A search of crystals of four elements for a given formation energy

The task is to find a crystal with a formation energy of −2.4960 eV/atom, within 0.1000 eV/atom, among 14 crystals of four elements. The formation energy of each candidate is computed separately with PBE in VASP.

From earlier calculations, the candidates have the following mean nearest-neighbour distance:

\begin{tabular}{lr}
\hline
candidate & mean nearest-neighbour distance (Å) \\
\hline
Y2Sc4AlN7 (R3m) & 2.275 \\
Ti2VMoSi8 (C222) & 2.507 \\
BaSnSO2 (P4mm) & 2.303 \\
Ta2WCN2 (Amm2) & 2.072 \\
GaIn5Sb5As (Cm) & 2.768 \\
Cd4Hg2TeS5 (P3m1) & 2.596 \\
Zr2HfGeO8 (I-4) & 1.955 \\
Ba2LaNbO6 (P4/mmm) & 2.288 \\
ZrTaNb2N4 (Cm) & 2.230 \\
Ba2TiMoO6 (P4/mmm) & 2.176 \\
Sb4PClO4 (C2/m) & 2.278 \\
Hf2Ta2CN3 (P-6m2) & 2.234 \\
YSc4AlN6 (Pm) & 2.193 \\
ScTiCN (R3m) & 2.181 \\
\hline
\end{tabular}

Earlier results for crystals of four elements show that those with a larger mean nearest-neighbour distance mostly have a higher formation energy. This guides the choice of the next candidate. The first run concerns Ti2VMoSi8 and gives −0.5048 eV/atom. The value exceeds the target, so the choice moves to a smaller mean nearest-neighbour distance. Ta2WCN2 (2.072 Å) gives −0.7319 eV/atom. This result is too high. A crystal with a smaller mean nearest-neighbour distance is tried next. That is Zr2HfGeO8, with a mean nearest-neighbour distance of 1.955 Å. It gives −3.0235 eV/atom. The search stops here after three runs. The rule and the data collected up to this point place the mean nearest-neighbour distance of the wanted crystal between 1.955 Å and 2.072 Å, and none of the remaining candidates falls in that range. Of all results, Zr2HfGeO8's value of −3.0235 eV/atom came closest.